Search over share of Mg replaced by Cd for MgZnO2 (P-4m2), target band gap 1.972 eV within 0.100 eV, using PBE in the unnamed code. Only 0, 33.3, 66.7 and 100 % are available as settings.

At 66.7 % the result is 0.559 eV.
Too low. A second run at 100 % shows which way to go. It gives 0.000 eV.
The step went the wrong way, so next is 0 % on the other side: 1.905 eV.
This is within tolerance, and the search ends after three runs.